## Which of the crystals that contain lead comes closest to a target maximum zone-centre phonon frequency without LO shift?

The task is to find, among 15 crystals that contain lead, one whose maximum zone-centre phonon frequency without LO shift is 632.74 cm⁻¹ to within 20.00 cm⁻¹. Each candidate is calculated in turn with r2SCAN in the unnamed plane-wave code. From earlier calculations we already know the bulk modulus of every candidate. These values are collected in the following table.

```
candidate          structure  bulk modulus (GPa)
GePb4C3                P-43m               71.33
ZrTiPb2O6                 Cm              116.87
RhPb               NiAs type              124.04
PbZrO3      cubic perovskite              170.60
SnPbC2                  P3m1              115.29
CsRbPb2Cl6            Pmn2_1               18.05
PbF2                fluorite               77.20
ScTaPb2O6               Amm2              116.52
PbTiO3      cubic perovskite              192.92
Pb2SeS                P4/mmm               54.01
SrGe2PbO6             P4/mmm              193.00
CdPbAs2                I-42d               48.84
Ba2HfPbO6             P4/mmm              147.39
GePb2C                 P-4m2               58.17
GePb4C3                P-4m2               69.73
```

For crystals that contain lead, earlier results suggest that the maximum zone-centre phonon frequency without LO shift tends to be higher when the bulk modulus is higher. We let this guide the search. A calculation for GePb2C comes first and yields 431.39 cm⁻¹. This is too low, so we turn to a crystal with a higher bulk modulus: SnPbC2, with 115.29 GPa. It gives 633.56 cm⁻¹. The result fits the target of 632.74 cm⁻¹, so this is the crystal we wanted. In all, the search took two runs.